The question here is which of 15 crystals that contain bismuth has an effective electron mass of 1.476 mₑ, within 0.040 mₑ. We calculate the effective electron mass one candidate at a time, with r2SCAN+rVV10 in VASP.

For reference, the candidates and their band gaps from earlier calculations are:

| candidate | structure | band gap (eV) |
|---|---|---|
| GeBi4Te6S | P-3m1 | 0.6 |
| BiBr3 | P-31m | 2.9 |
| GeBi2Sb2Se7 | P3m1 | 0.4 |
| NaSn2BiO6 | P4/mmm | 2.6 |
| Y3BiSe2O4 | Amm2 | 2.2 |
| GeBiSb3Se7 | P3m1 | 0.3 |
| GeBiSbTe4 | Pm | 0.3 |
| BiSBr | Pnma | 2.3 |
| Cd3Bi2S2Cl8 | C2/m | 3.0 |
| ScGeBi3S7 | P3m1 | 1.2 |
| Hg3Bi2S2Cl8 | C2/m | 3.4 |
| ScGeBi3Te7 | P3m1 | 1.0 |
| NbBiC2 | R3m | 0.6 |
| NbSn2BiO6 | R3 | 2.0 |
| Zn3Bi2S2Cl8 | C2/m | 3.0 |

For crystals that contain bismuth, earlier calculations suggest that band gap and effective electron mass tend to rise together. The choice of the next candidate follows this trend.

1. We start with NaSn2BiO6, which gives 0.481 mₑ.
2. Since we fell short, the next choice is Cd3Bi2S2Cl8, with a larger band gap of 3.0 eV. Its result is 0.791 mₑ.
3. We need to go up, so we try Hg3Bi2S2Cl8, whose band gap of 3.4 eV is larger. The calculation gives 1.454 mₑ.

The result of 1.454 mₑ for Hg3Bi2S2Cl8 is within tolerance, and the search ends here after three runs.